Among 13 crystals that contain tantalum, we seek an elastic constant C33 of 203.4 GPa, within 20.0 GPa. Each trial is one PET-OMat-S calculation in UPET.

From earlier calculations, the candidates have the following values of mean nearest-neighbour distance.

\begin{tabular}{lrr}
\hline
candidate & structure & mean nearest-neighbour distance (Å) \\
\hline
Ta5AlC6 & P-3m1 & 2.22 \\
TaNbP2 & P4/mmm & 2.54 \\
TaV2N3 & P-6m2 & 2.11 \\
TiTaAg2 & P4/mmm & 2.85 \\
Ta2NbV3N6 & P-6 & 2.00 \\
Sc3Ta3Cd2 & P-4m2 & 2.99 \\
HfTa2CrN4 & P3m1 & 1.99 \\
TaNbC2 & P4/mmm & 2.25 \\
Ta3V3N4 & P4mm & 2.10 \\
Ti3Ta3Al2C4 & P-3m1 & 2.27 \\
Ta2WC3 & P-3m1 & 2.22 \\
Ta2Nb2CrWN6 & P-6 & 2.06 \\
Ta3Co3SiGe2 & P-6 & 2.44 \\
\hline
\end{tabular}

Use the trend found earlier for crystals that contain tantalum: a larger mean nearest-neighbour distance mostly means a lower elastic constant C33.

First, Ta3V3N4. Its elastic constant C33 comes out as 477.9 GPa.

The result is above the target, so we move to a larger mean nearest-neighbour distance and take TaNbP2, at 2.54 Å. Result: 382.8 GPa.

Too high, so the next pick has a larger mean nearest-neighbour distance: TiTaAg2, 2.85 Å, giving 171.5 GPa.

The results so far and the rule guiding the search place the mean nearest-neighbour distance of the wanted crystal between 2.54 Å and 2.85 Å. No untried candidate lies in this range, so the search ends without a match. The closest result was that of TiTaAg2, at 171.5 GPa.